Locating a target density within crystals that contain germanium

The density of 10 crystals that contain germanium is computed candidate by candidate at the MACE-MPA-0+D3(BJ) level in MACE 0.3.16 until a value of 5.487 g/cm³ within 0.200 g/cm³ is obtained. For every candidate, the mean atomic mass is already available and is listed below.

```
candidate   structure  mean atomic mass (u)
SiGeP2             Cm                  40.7
SiGe2SnO8        Pmmm                  35.0
Cd2GeSnO6          R3                  51.2
CdGe2SnO7          C2                  44.4
SiGeO4           C2/c                  27.5
HfSiGeSnO8      I-4m2                  43.8
MgZnGeSnO6         R3                  37.7
Hf3GeO8          Cmmm                  61.3
ZrGeO4         P2_1/c                  38.0
In2GeSnO7          Cm                  48.5
```

Earlier results for crystals that contain germanium show that a higher mean atomic mass mostly goes with a higher density, and this trend is used to guide the choice of candidates.

A value of 8.643 g/cm³ is obtained for Hf3GeO8, the first candidate.

As the result is too high, CdGe2SnO7 is calculated next, its mean atomic mass of 44.4 u being lower. It yields 5.613 g/cm³.

This result is within the tolerance, so this crystal was identified as the one sought.